Problem: find a crystal among 12 crystals of space group P-42m with a band gap of 0.53 eV, within 0.07 eV. Method: calculate the band gap with PBE in SIESTA 5.4.2, candidate by candidate. The table below lists the mean nearest-neighbour distance of every candidate, taken from earlier calculations.

```
candidate    mean nearest-neighbour distance (Å)
MgZn2GeO4                                   2.04
Si5Sn2C                                     2.22
MgZn2CdO4                                   2.04
YAl2GaN4                                    1.99
Y2ScGaN4                                    2.12
Cd3Hg3P4                                    2.72
Al2GaInN4                                   1.97
Li6WSiTe8                                   2.65
MgZn2SnO4                                   2.07
Zr2HfTiO8                                   2.01
MgZn2CuO4                                   1.99
BaNaGaIn2P4                                 2.66
```

The choice is guided by earlier results for crystals of space group P-42m, in which a larger mean nearest-neighbour distance mostly comes with a smaller band gap. The first candidate is Al2GaInN4, with a band gap of 1.85 eV. The value exceeds the target, which points to a crystal with a larger mean nearest-neighbour distance. Si5Sn2C has 2.22 Å, and its calculation gives 0.00 eV. A straight line through the last two results puts the target at a mean nearest-neighbour distance of about 2.15 Å. Among the remaining candidates, Y2ScGaN4 comes nearest, with 2.12 Å, and gives 0.54 eV. Its value matches the target of 0.53 eV within the tolerance, and the search stops after three runs.